Searching crystals of space group P6_3/mmc for a crystal with a target maximum zone-centre phonon frequency without LO shift

Goal: a maximum zone-centre phonon frequency without LO shift of 317.43 cm⁻¹ (tolerance 5.00 cm⁻¹) among 12 crystals of space group P6_3/mmc. Method: EAM in LAMMPS, one candidate per run. Known mean atomic mass of the candidates:

| candidate | mean atomic mass (u) |
|---|---|
| Re | 186.2 |
| Ni | 58.7 |
| Ag3Pt | 129.7 |
| Ni2Mo | 71.1 |
| Cu | 63.5 |
| Au | 197.0 |
| CoCu3 | 62.4 |
| Ni2Pd | 74.6 |
| TiAg3 | 92.9 |
| MgAlAu2 | 111.3 |
| Pd | 106.4 |
| Fe2Pd | 72.7 |

To choose among the candidates, I rely on earlier results for crystals of space group P6_3/mmc, which show that those with a higher mean atomic mass mostly have a lower maximum zone-centre phonon frequency without LO shift. I started with Ag3Pt and obtained 198.82 cm⁻¹. To bring the value up, I picked Ni, with a lower mean atomic mass (58.7 u), and got 315.73 cm⁻¹. This crystal is the one I was looking for.